Step by step: setting the lattice parameter a of CuPt (R-3m) with the pressure

Here we search for the pressure that gives CuPt (R-3m) a lattice parameter a of 2.7308 Å, to within 0.0010 Å. The calculations are done with MACE-MPA-0, using MACE 0.3.16. We cannot choose any setting we like here. The only ones we can run are 0, 1.5, 3 and 6 GPa.

Our first calculation is at 0 GPa, and the result is 2.7363 Å. Let us use what we know from physics. The current value is too high, and pressure usually shortens the lattice parameters. That points us toward 3 GPa, and the calculation gives 2.7248 Å. The last two runs define a straight line, and that line reaches the target near 1.4 GPa. The closest setting on offer is 1.5 GPa. It gives 2.7304 Å. Because this is within the tolerance, the search is finished after three runs.